### Setting the strain along [100] under uniaxial stress to hit a target volume per atom for Si2GeO6 (C222)

The volume per atom of Si2GeO6 (C222) should come to 14.835 Å³, within 0.005 Å³. I searched for the strain along [100] under uniaxial stress that does this, using rigid-ion Morse in LAMMPS 22 Jul 2025. The calculations can only be done at -1, -0.5, 0, +0.5 and +1 %, so those are the values to pick from.

I began with a run at 0 %. It came out at 14.889 Å³.
So far the value is too high. Since stretching a crystal usually gives it more volume, the next setting should be -0.5 %. It gives 14.864 Å³.
A straight line through the two latest results hits the target near -1.08 %. The nearest setting is -1 %, and there the result was 14.838 Å³.
This lies within the tolerance of the target. The search took three runs.